In this exercise, the density of states at the Fermi level of 8 crystals that contain tantalum is calculated candidate by candidate with r2SCAN in the unnamed plane-wave code, until one is found at 1.199 states/eV per atom within 0.030 states/eV per atom. Earlier calculations provide the mean nearest-neighbour distance for every candidate. These values are collected below.

| candidate | structure | mean nearest-neighbour distance (Å) |
|---|---|---|
| ZrTaC2 | P4/mmm | 2.284 |
| Ta2SiGe | Pmmm | 2.607 |
| Ta5Nb | P2/m | 2.850 |
| Ta6Si2B | P-62m | 2.544 |
| TaW | Cmmm | 2.774 |
| Ta2InMo | Heusler | 2.857 |
| TiTaRu2 | Heusler | 2.695 |
| TaAlW | P-6m2 | 2.685 |

The choice is guided by a tendency seen in earlier results for crystals that contain tantalum: a larger mean nearest-neighbour distance mostly goes with a higher density of states at the Fermi level.

The search starts at Ta6Si2B, whose calculated density of states at the Fermi level is 0.891 states/eV per atom.

As the result is too low, we proceed to TaAlW, whose mean nearest-neighbour distance of 2.685 Å is larger. The calculation gives 0.536 states/eV per atom.

For TaAlW, the value moved away from the target rather than toward it. The mean nearest-neighbour distance is therefore not the only factor, and the search goes on. Since the value is too low, the next candidate should have a larger mean nearest-neighbour distance. We choose Ta5Nb (2.850 Å), which gives 1.181 states/eV per atom.

This meets the requirement, and the search is complete after three runs.